We want the biaxial strain in the (0001) plane at which TaW3Te2S6 (P-6m2) has a volume per atom of 19.163 Å³, within 0.070 Å³. The calculations for this are done with PBE+D3(BJ) in GPAW. One practical point before we go on: calculations can be done only at -1.5, 0, +1.5 and +3 %.

We start at +3 % and get 20.184 Å³. The current result is too high. We can use what we know, namely that stretching a crystal usually gives it more volume, to pick +1.5 % as the next setting. It gives 19.695 Å³.

The linear estimate from the last two runs is about -0.1 %. The closest setting we can use is 0 %, which gives 19.203 Å³. This falls within the tolerance, so the search is finished.

The runs described so far are gathered in the table below, from first to last.

| strain (%) | volume per atom (Å³) |
|---|---|
| 3 | 20.184 |
| 1.5 | 19.695 |
| 0 | 19.203 |